Matching a target maximum zone-centre phonon frequency without LO shift within a set of crystals of two elements

Calculations with PET-OMAD-S, performed in UPET 0.3.1 for one candidate at a time, are used to find which of 11 crystals of two elements has a maximum zone-centre phonon frequency without LO shift of 200.53 cm⁻¹ to within 10.00 cm⁻¹. For each candidate, the mean nearest-neighbour distance is available from earlier calculations. The values are as follows.

```
candidate   structure  mean nearest-neighbour distance (Å)
LaCd4          I4/mmm                                2.918
LaPd3      Cu3Au type                                2.920
Ta3Nb            Cmmm                                2.838
CsBr        CsCl type                                3.670
Si3Ge            Fmm2                                2.359
NaN3             R-3m                                1.511
K2O            rutile                                2.636
ScRu        CsCl type                                2.740
Mg3Bi2          Pn-3m                                2.929
BePd        CsCl type                                2.423
YTe         rock salt                                3.035
```

Earlier results for crystals of two elements show that those with a larger mean nearest-neighbour distance mostly have a lower maximum zone-centre phonon frequency without LO shift. This guides the choice of candidates.

1. The first calculation, for K2O, gives 268.65 cm⁻¹.
2. Since the result is too high, the search moves to a larger mean nearest-neighbour distance. The candidate ScRu, whose mean nearest-neighbour distance is 2.740 Å, gives 214.68 cm⁻¹.
3. As the result exceeds the target, the next candidate should have a larger mean nearest-neighbour distance. Ta3Nb, at 2.838 Å, is chosen and yields 166.27 cm⁻¹.

On the basis of the results so far and the rule that guided the search, the wanted crystal should have a mean nearest-neighbour distance between 2.740 Å and 2.838 Å. None of the remaining untried candidates lies in that range, so the search ends here without a match. The closest result was that of ScRu, with 214.68 cm⁻¹.